How to find the pressure that gives AgCl (rock salt) a wanted change in volume per atom

Here we search for the pressure that gives AgCl (rock salt) a change in volume per atom of −7.61 %, with a tolerance of 0.40 %, by running PBE calculations in VASP. Runs are available at 2, 4, 6 and 8 GPa and at no other settings.

Our starting point is 6 GPa, which gives −10.14 %. That is too low. With one run we cannot yet tell which way to go, so we try 2 GPa next and get −4.15 %. From a linear estimate through the last two runs we get about 4.3 GPa, so we run at the nearest available setting, 4 GPa. It gives −7.42 %. This result is close enough to the target, so the search stops after three runs.